To find a crystal with a band gap of 2.29 eV, within 0.09 eV, among 9 crystals of four elements, the candidates are calculated successively with rev-vdW-DF2 in CP2K 2026.2. These calculations start from structures that had already been relaxed with PBEsol.

Each candidate is listed below with its mean atomic mass, which does not need to be calculated.

```
candidate,mean atomic mass (u)
K2NaBiF6 (P4/mmm),42
Zn5Hg2Te6S (R3m),109
Mg2Sn3SeS4 (Imm2),61
Ba2ZnMoO6 (Fm-3m),53
TaV2SiC2 (P3m1),56
AlAuTeSe (P4mm),108
YSc2Ga2N5 (Immm),39
CsRb5Au2Ge8 (Pmm2),96
YSc2AlN4 (P1),33
```

Among crystals of four elements, a higher mean atomic mass has in earlier results mostly gone together with a smaller band gap. The search draws on this tendency.

The first calculation, for K2NaBiF6, gives a band gap of 3.39 eV. Being too high, this value points to a crystal with a higher mean atomic mass. Mg2Sn3SeS4, with 61 u, is calculated next and gives 0.15 eV. Drawing a straight line through the two most recent results, the target corresponds to a mean atomic mass of approximately 48 u. The closest remaining candidate is Ba2ZnMoO6, at 53 u, which gives 2.24 eV. Accordingly, this is the crystal that was looked for, and no further candidates need be examined.